Which of 13 crystals that contain iron has a net spin moment per atom of 1.035 μB, within 0.080 μB? The net spin moment per atom is calculated for one candidate at a time, with PBE in SIESTA. Prior to these calculations, all structures were relaxed with PBEsol.

For each candidate, the density of states near the Fermi level had already been calculated. These values are collected in the table below.

```
candidate           structure  DOS within 0.2 eV of the Fermi level (states/eV per atom)
MnFePb2O6              P4/mmm                                                      0.352
BiFeO3       cubic perovskite                                                      0.479
FeCo2Ni                 P-6m2                                                      1.048
MnFe2                   P-3m1                                                      1.204
FeCo                     Cmmm                                                      0.811
FeCoB2                 Pmn2_1                                                      0.584
Fe3CoPd2                 P3m1                                                      1.031
Mn2FeCoGe2              P-6m2                                                      0.731
V2FeRu                 P4/mmm                                                      1.172
Fe3Pd                   Fm-3m                                                      0.918
Fe2Ni2Pd3Pt              Amm2                                                      0.739
MnFeP2                 Pmn2_1                                                      0.596
MnFeCo6                P4/mmm                                                      1.430
```

The choice was guided by earlier results for crystals that contain iron, in which the net spin moment per atom is mostly larger where the density of states near the Fermi level is higher.

First, MnFeP2 is calculated, giving a net spin moment per atom of 0.227 μB.

With the result too low, Fe3Pd is taken next, as its density of states near the Fermi level of 0.918 states/eV per atom is higher. It gives 2.176 μB.

A straight line through the last two results puts the target at a density of states near the Fermi level of about 0.729 states/eV per atom. Of the remaining candidates, Mn2FeCoGe2 comes closest (0.731 states/eV per atom), and it gives 0.982 μB.

The target of 1.035 μB is matched within the tolerance by this crystal, and the search was closed after three runs.